Density of Ta2S5 (C2/m) as a function of share of S replaced by Se

For Ta2S5 (C2/m), which share of S replaced by Se gives a density of 6.17 g/cm³, within 0.10 g/cm³? Each run is a PBE+D3(BJ) calculation in VASP 6.6.1. The set of possible settings is fixed. It consists of 0, 20, 60, 80 and 100 %.

The first run is at 60 %. It gives 7.24 g/cm³. This is too high. One run does not show the direction. A second run at 100 % gives 8.35 g/cm³. The last two runs define a straight line. It hits the target near 21 %. The run at 20 %, the nearest setting, gives 6.75 g/cm³. The last step went the right way but not far enough. The next run is at 0 %, further on. It gives 6.15 g/cm³. This lies within the tolerance. The search ends.